Share of Te replaced by Se required for a target lattice parameter a in CaTe (rock salt)

This search determines the share of Te replaced by Se that gives CaTe (rock salt) a lattice parameter a of 6.055 Å within 0.020 Å. Each run is a PET-MAD-S 1.6 calculation in UPET 0.3.1. No runs can be made at settings other than 0, 25, 50, 75 and 100 %.

At 100 %, the first calculation gives 5.944 Å. Starting from an extreme setting gave a value that is too low. That leaves settings on one side only, and the next run, with 50 %, gives 6.176 Å. Fitting a straight line to the last two results puts the target near 76 %. The run is made at 75 %, the nearest available setting, giving 6.062 Å. This run is within the tolerance. No further settings are tried.